Using PBE+D3 in CP2K 2026.2, we calculate the band gap of 10 crystals that contain sulfur one by one until a value of 0.45 eV, within 0.04 eV, is found. Before these calculations, the structures were relaxed with a different method, PBE+D3(BJ).

The table below gives the mean atomic mass of each candidate, which is known beforehand.

```
candidate	structure	mean atomic mass (u)
In2SeS	R3m	85.17
Al2In4Se3S3	Cm	70.53
AlGaIn4Se3S3	Cm	74.09
Na2SO4	Fddd	20.29
Sn3Se5S	P3m1	87.01
Bi2Sb2Te5S	Pm	133.15
Ag2SO4	Fddd	44.54
Ga4Te3S3	Cm	75.79
Ga2In4Se3S3	Cm	77.65
Al2SeS	R3m	41.25
```

Earlier results for crystals that contain sulfur show that those with a higher mean atomic mass mostly have a smaller band gap. We use this to guide the choice among the candidates.

The search opens with Al2SeS, which gives 1.25 eV. The result lies above the target, and we therefore turn to a crystal with a higher mean atomic mass: Al2In4Se3S3, whose mean atomic mass is 70.53 u. It gives 1.26 eV. Here the rule of thumb fails, since Al2In4Se3S3 lies further from the target than before. Other factors besides the mean atomic mass play a part, and the search continues. To bring the value down, the next candidate is In2SeS, with a higher mean atomic mass, namely 85.17 u. Its result is 0.46 eV. This crystal therefore meets the target of 0.45 eV within the tolerance, and the search ends after three runs.